This memo records a search for the biaxial strain in the (110) plane at which TiAl4Ni15 (P4/mmm) has a volume per atom of 11.20 Å³, within 0.02 Å³, using PET-OMat-S in UPET 0.3.1. Calculations can be carried out for -0.75, 0, +0.75 and +1.5 % only, and at no other setting.

At 0 %, the first result is 11.31 Å³. Value so far: too high. Known behaviour: stretching a crystal usually gives it more volume. Next setting: −0.75 %, result 11.20 Å³. The target of 11.20 Å³ is met within tolerance, and the search stops here.